## Adjusting the biaxial strain in the (110) plane to reach a required in-plane stress of AlGa2Sb2N (I-4m2)

An in-plane stress of -0.74 GPa, within 0.20 GPa, is targeted for AlGa2Sb2N (I-4m2) by varying the biaxial strain in the (110) plane. All runs were made in SIESTA with PBE. It should be kept in mind that calculations are possible at -2, -1, +1 and +2 % and at no other settings.

Starting at +1 %, the result is 0.72 GPa. The value so far is too high. Since more stretching needs more tensile stress, the next run uses -1 %, which gives -0.82 GPa. The target of -0.74 GPa is thus met within tolerance, and the search stops here. An interpolation between the calculated points places exactly -0.74 GPa at roughly -0.90 %.